## Biaxial strain in the (100) plane as a handle on the maximum zone-centre phonon frequency without LO shift of TiSi2O6 (C2)

For TiSi2O6 (C2), the task is to tune the biaxial strain in the (100) plane until the maximum zone-centre phonon frequency without LO shift is 1097 cm⁻¹ to within 1 cm⁻¹. The calculations were done with PBEsol in VASP. Keep in mind that runs are only possible at -1, -0.5, 0, +0.5 and +1 %, so the answer has to be one of those settings.

At 0 %, the first calculation comes out at 1093 cm⁻¹. The value is below the target, but a single run doesn't show the direction. A second run at −1 % gives 1084 cm⁻¹.

The linear estimate from the last two runs is about +0.44 %. I used the nearest available setting, +0.5 %, and got 1097 cm⁻¹. That sits within the tolerance of the target, so no further runs are needed. Total: three runs.